The question addressed here is which biaxial strain in the (001) plane gives Co2NiSn2S2 (C2/m) a density of states near the Fermi level of 0.503 states/eV per atom, to within 0.006 states/eV per atom. Runs are carried out with PBE in CP2K. The set of permitted settings is limited to -2.25, -1.5, -0.75 and 0 %, and any run must use one of these.

Starting at -2.25 % yields 0.548 states/eV per atom. Next is -0.75 %, which gives 0.462 states/eV per atom. It was chosen because the first run, at an extreme of the range, gave a value above the target, so only one side of the range was left to search. A straight line through the last two runs reaches the target at about -1.47 %. The nearest available setting is -1.5 %, which gives 0.502 states/eV per atom. The target is reached to within tolerance, and the search ends.